Tuning the lattice parameter c of RbGaCuAs2 (P-4m2): a search over pressure

This entry records a search for the pressure that brings the lattice parameter c of RbGaCuAs2 (P-4m2) to 8.0908 Å, with a tolerance of 0.0200 Å. Each run uses LDA in Quantum ESPRESSO. Results can only be obtained for 0, 2, 4, 6 and 8 GPa.

The first run, at 4 GPa, gives 8.1715 Å. At this stage the result is too high. It is known that pressure usually shortens the lattice parameters, so the search moved to 6 GPa, which gave 8.0977 Å. This lies within the tolerance, so the search ends here.